Share of As replaced by P as a control parameter for the lattice parameter a of AlAs (zinc blende)

At which share of As replaced by P does the lattice parameter a of AlAs (zinc blende) reach 5.56 Å, within 0.01 Å? This section answers the question with PBE calculations in VASP. Calculations are available only at 0, 25, 50, 75 and 100 %.

At 50 %, the starting point, the value is 5.62 Å. The result lies above the target. To find out which way to move, a second run is made at 75 %, giving 5.56 Å. With this result inside the tolerance, the search is complete.